For Zn3SeS2 (P3m1), the biaxial strain in the (0001) plane that gives a band gap of 2.50 eV, within 0.01 eV, is sought here with HSE06@PBE in GPAW. The crystal structures had been relaxed with PBEsol before these calculations. Calculations can be carried out only at the following settings: 0, +1.2, +2.4 and +3.6 %.

At 0 %, the first run gives 2.56 eV. With the first run at the end of the available range and its result too high, all remaining candidates lie on one side. +2.4 % is tried next and gives 2.50 eV. The search is complete, since this value is within the tolerance.